**Density of ZrRe2 (P6_3/mmc) as a function of share of Zr replaced by Ti**

The share of Zr replaced by Ti is sought at which the density of ZrRe2 (P6_3/mmc) comes to 15.03 g/cm³, to within 0.02 g/cm³. Runs use PBEsol with the unnamed plane-wave code. The entries for this crystal cover 0, 25, 50, 75 and 100 % and no other settings.

The first run, at 75 %, gives 14.72 g/cm³. Below target, direction unknown: a run at 25 % gives 14.93 g/cm³.

A linear estimate through the last two points gives about 1 %, so the next run is at 0 %. It yields 15.03 g/cm³. This is within the tolerance of the target, and the search ends after three runs.